My aim was a crystal with a band gap of 2.59 eV, within 0.06 eV, chosen from 10 crystals of three elements. I calculated each candidate's band gap in turn with r2SCAN+D3(BJ) in GPAW. The structures themselves come from an earlier relaxation with rev-vdW-DF2.

I started from the known mean atomic mass of each candidate:

```
candidate	structure	mean atomic mass (u)
SbTeCl	P6_3mc	95
BiTeCl	P6_3mc	124
Hf2TiTe6	C2/m	130
TiSn2Te6	C2/m	117
LiInO2	P4/mmm	38
Zr2TiTe6	C2/m	111
Al2SeS	R3m	41
AlGaO3	R3m	29
In2SeS	R3m	85
Ga2SeS	R3m	63
```

Among crystals of three elements, earlier results suggest that a higher mean atomic mass mostly goes with a smaller band gap. That gave me a way to choose.

I began with SbTeCl and got 1.14 eV. The result is below the target, so I picked AlGaO3, whose mean atomic mass is lower at 29 u. It gives 2.57 eV. That meets the target of 2.59 eV, so this crystal is the one.